We searched 8 films that contain strontium for one with a surface energy of 0.44 J/m², to within 0.02 J/m². Candidates were calculated one after the other with PBE in the unnamed code.

Below, the candidates are listed together with their mean nearest-neighbour distance from earlier calculations.

```json
[
  {"candidate": "SrTiO3(100)", "crystal structure": "I4/mcm", "film": "8.3 Å", "mean nearest-neighbour distance (Å)": 2.0099},
  {"candidate": "Sr2HfRuO6(100)", "crystal structure": "I4/m", "film": "5.7 Å", "mean nearest-neighbour distance (Å)": 2.0423},
  {"candidate": "SrF2(311)", "crystal structure": "fluorite", "film": "10.6 Å", "mean nearest-neighbour distance (Å)": 2.3870},
  {"candidate": "BaSrO2(11-20)", "crystal structure": "R-3m", "film": "9.6 Å", "mean nearest-neighbour distance (Å)": 2.5123},
  {"candidate": "SrCa5(100)", "crystal structure": "C2/m", "film": "13.0 Å", "mean nearest-neighbour distance (Å)": 3.8647},
  {"candidate": "SrClF(100)", "crystal structure": "P4/nmm", "film": "10.4 Å", "mean nearest-neighbour distance (Å)": 2.6344},
  {"candidate": "Sr4As2O(100)", "crystal structure": "I4/mmm", "film": "4.9 Å", "mean nearest-neighbour distance (Å)": 2.7468},
  {"candidate": "Sr2ZrSnO6(100)", "crystal structure": "P4/mbm", "film": "11.6 Å", "mean nearest-neighbour distance (Å)": 2.1341}
]
```

In earlier results for films that contain strontium, the mean nearest-neighbour distance and the surface energy mostly move in opposite directions, so that a larger mean nearest-neighbour distance goes with a lower surface energy. We use this to pick candidates.

The search begins with SrF2(311). Its surface energy is 0.80 J/m². Since the result is too high, we moved to a larger mean nearest-neighbour distance and calculated Sr4As2O(100) (2.7468 Å), obtaining 0.53 J/m². This is above the target, so we turned to SrCa5(100), whose mean nearest-neighbour distance of 3.8647 Å is larger. Its result is 0.44 J/m². This crystal therefore meets the requirement, and no further candidates need to be calculated.